## Setting the share of Bi replaced by Sb to hit a target density for Sn2Bi2O7 (Fd-3m)

The density of Sn2Bi2O7 (Fd-3m) should come to 7.01 g/cm³, within 0.08 g/cm³. I searched for the share of Bi replaced by Sb that does this, using PBE in Quantum ESPRESSO. Keep in mind that the settings are limited to 0, 25, 50, 75 and 100 %.

At 25 %, the result was 7.79 g/cm³.

The value was too high. With one point I didn't know the direction, so I tried 50 %. That gave 7.38 g/cm³.

Drawing a straight line through the last two points gives about 73 %. The closest I could run was 75 %, which gave 6.96 g/cm³.

This lies within the tolerance of the target. The search took three runs.